Among 8 crystals that contain bismuth, the task is to identify a crystal whose effective electron mass equals 0.57 mₑ within 0.02 mₑ. Each candidate in turn is calculated with PBEsol in CP2K 2026.2. The geometries were taken from an earlier relaxation with PBE.

For each candidate, the band gap is already known from earlier calculations. These values are listed below.

```
candidate	structure	band gap (eV)
LaAlBi2O6	R3	2.70
AgBiO2	Pmc2_1	0.77
ScAlBi2O6	P4/mmm	0.60
Ba2TaBiO6	Fm-3m	2.61
Ba2TaBiS6	Fm-3m	0.97
LuAl2BiO6	R3	2.75
LaScBi2O6	R3	2.91
NaBiSeS	Pmn2_1	0.79
```

For crystals that contain bismuth, it is known from earlier results that the band gap and the effective electron mass mostly rise together: those with a larger band gap tend to have a larger effective electron mass. This served as a guide in choosing.

As a starting point, NaBiSeS is calculated, giving an effective electron mass of 0.30 mₑ. As this is below the target, the next candidate is Ba2TaBiO6, whose band gap of 2.61 eV is larger. Its calculation yields 0.67 mₑ. The value exceeds the target, and the search therefore moves to a smaller band gap. For Ba2TaBiS6, with a band gap of 0.97 eV, the result is 0.58 mₑ. This crystal is therefore the one that was sought, found after three runs.